The task is to find, among 10 crystals that contain barium, one with an effective hole mass of 1.113 mₑ, to within 0.040 mₑ. Each candidate needs its own LDA calculation in SIESTA.

We start from known values. The next table gives the band gap of each candidate from earlier work.

```
candidate,band gap (eV)
KBaZrNbO6 (F-43m),2.2
BaZr2PbO6 (Amm2),3.3
BaTe (rock salt),1.8
BaSrZr2O6 (Amm2),3.2
Ba2ZrTiO6 (Fm-3m),2.3
BaTiO3 (cubic perovskite),1.7
Ba3SeS2 (P-3m1),2.0
Ba3CaTa2O9 (P-3m1),3.2
Ba3Ta2PbO9 (P-3m1),2.5
Ba3CaZr4O12 (P-42m),3.4
```

Among crystals that contain barium, those with a larger band gap mostly have a larger effective hole mass in earlier results, and this guides our choice. For Ba3CaZr4O12, the first candidate, you obtain 4.149 mₑ. The result lies above the target. You move to a smaller band gap and pick BaTiO3 (1.7 eV), which yields 1.082 mₑ. That matches the target of 1.113 mₑ, and the search ends after two runs.